Using MACE with MACE-MPA-0+D3(BJ), we screen 11 point defects in crystals that contain selenium one by one for a change in volume per atom of 1.0 % within 0.1 %.

Previously calculated distances to the site's neighbours of the candidates are given below.

```
candidate	crystal structure	defect	mean distance to neighbours (Å)
Zn2HgSeS2	P3m1	16.7% Al	2.3593
Sn4Se3S5	P3m1	25% Ta	2.5277
Cd5HgTe4Se2	P3m1	Cl-doped, cell of 36 atoms	2.8897
GaIn3Se3S	P3m1	Sb-doped, cell of 32 atoms	2.6459
Bi3SbTe5Se	R3m	As-doped, cell of 40 atoms	2.8608
HfSe2	CdI2 type	Br-doped, −0.5% biaxial strain in the (0001) plane, cell of 27 atoms	2.8109
BaScCuSe3	Cmcm	25% Pb	2.8274
Ga3Te2Se	C2/m	Fe-doped, cell of 36 atoms	2.4851
ZrHfSe3S3	Pm	As-doped, cell of 32 atoms	2.8024
Sb4Se3S3	Pm	Te-doped, cell of 40 atoms	2.9281
CdCu2GeSe4	I-42m	P-doped, cell of 32 atoms	2.2931
```

The choice is guided by earlier results for point defects in crystals that contain selenium: those with a larger distance to the site's neighbours mostly have a larger change in volume per atom. We start with As-doped Bi3SbTe5Se, whose change in volume per atom comes out as -0.7 %. To raise the result, the next candidate has a larger distance to the site's neighbours: Te-doped Sb4Se3S3 at 2.9281 Å, yielding 1.0 %. This crystal is the one sought, and the search ends.